### Films with (001) faces that contain oxygen and their electron affinities: finding a match

The goal is an electron affinity of 3.1 eV, with a tolerance of 0.1 eV, among 8 films with (001) faces that contain oxygen. We work through them one by one with vdW-DF-C09 calculations in SIESTA. One thing to keep in mind: the structures were relaxed beforehand with a different method, PBE.

Each candidate's band gap is already known from earlier calculations, and the table shows them.

| candidate | crystal structure | film | band gap (eV) |
|---|---|---|---|
| HfO2(001) | rutile | 14.6 Å | 3.51 |
| Mg3Si3Se2O7(001) | – | 7 Å, Se at the surface | 0.96 |
| MgSiO3(001) | – | 7 Å, O at the surface | 3.21 |
| Mg3Si3S2O7(001) | – | 7 Å, S at the surface | 1.61 |
| ZrTiO4(001) | P2/c | 5.2 Å | 2.96 |
| SiGeO4(001) | P2/c | 7.0 Å | 2.55 |
| TaNO(001) | P2_1/c | 10.3 Å | 1.78 |
| NaLuO2(001) | I4_1/amd | 10.1 Å | 3.11 |

The choice is guided by earlier results for films with (001) faces that contain oxygen, in which a larger band gap mostly came with a smaller electron affinity.

First we calculate SiGeO4(001). The result is 4.6 eV. Since that's too high, we look for a larger band gap. For HfO2(001) the band gap is 3.51 eV, and the result is 1.9 eV. Fitting a straight line through the last two results gives a band gap near 3.08 eV. We pick NaLuO2(001), at 3.11 eV, the nearest one left, and get 1.1 eV. Against what the rule of thumb suggests, NaLuO2(001) takes us further from the target, which shows the band gap isn't the whole story. Since that's too low, we look for a smaller band gap. For ZrTiO4(001) the band gap is 2.96 eV, and the result is 3.1 eV. That meets the target of 3.1 eV within the tolerance, so this crystal is the answer. The search took four runs.